## Matching a wanted density for Si (P6_3/mmc) by adjusting the pressure

The task is to find the pressure that puts the density of Si (P6_3/mmc) at 2.381 g/cm³, with a tolerance of 0.009 g/cm³. We calculate with EDIP, using LAMMPS. The available settings are 0, 2, 4 and 8 GPa. There are no runs at any other setting.

The first run is at 0 GPa and gives 2.330 g/cm³. Current value: too low. The physics says that pressure raises the density, so the next setting is 4 GPa, and it yields 2.424 g/cm³. Draw a straight line through the last two points: it hits the target near 2.2 GPa. We take 2 GPa, the closest setting, and get 2.376 g/cm³. That is close enough to 2.381 g/cm³, within the tolerance, so the search ends after three runs.